We look for the biaxial strain in the (0001) plane at which GaIn3Te4 (P3m1) has a volume per atom of 32.981 Å³. A result within 0.060 Å³ of this counts as a match. All runs use PBE+D3(BJ) in GPAW 26.7.0. Only the following settings are open to us for calculations: -3, -2, -1 and 0 %. Any answer must come from one of these.

We begin at -3 %. This first run gives 32.110 Å³. At this point the result is too low. Here a basic fact helps us: stretching a crystal usually gives it more volume. Following it, we choose -1 % for the next run and obtain 32.983 Å³. Because this is within the tolerance, the search is finished after two runs.